Finding the biaxial strain in the plane normal to [001] that gives Be (hcp) the wanted volume per atom

For Be (hcp), the volume per atom should come to 7.67 Å³, within 0.03 Å³, and the task is to find the biaxial strain in the plane normal to [001] that does this. Calculations are made with PBEsol in the unnamed plane-wave code. The calculations can be set up at -2, -1.5, -1, -0.5, 0, +0.5, +1.5, +2, +2.5 and +3 %, and at no other settings.

First run: at 0 %, the value is 7.84 Å³. The value so far is too high. Since stretching a crystal usually gives it more volume, the next run moves to -2 %, which gives 7.53 Å³.

The straight line through the two latest points crosses the target at roughly -1.10 %. At -1 %, the nearest setting, the value is 7.68 Å³. That is close enough to the target of 7.67 Å³, and the search stops after three runs.